### On the strain along [111] under uniaxial stress required for a target volume per atom in BaTiO3 (cubic perovskite)

This section determines the strain along [111] under uniaxial stress at which the volume per atom of BaTiO3 (cubic perovskite) reaches 12.517 Å³, within 0.010 Å³. The answer is obtained from PBEsol calculations in Quantum ESPRESSO 7.5. The available runs are restricted to the settings -1, 0, +1 and +2 %.

The search starts at 0 %, where the result is 12.592 Å³.

The last value was too high. Because stretching a crystal usually gives it more volume, the search continued at −1 %, where the value is 12.521 Å³. The value is within the tolerance of the target, so the search stops here, after two runs in total.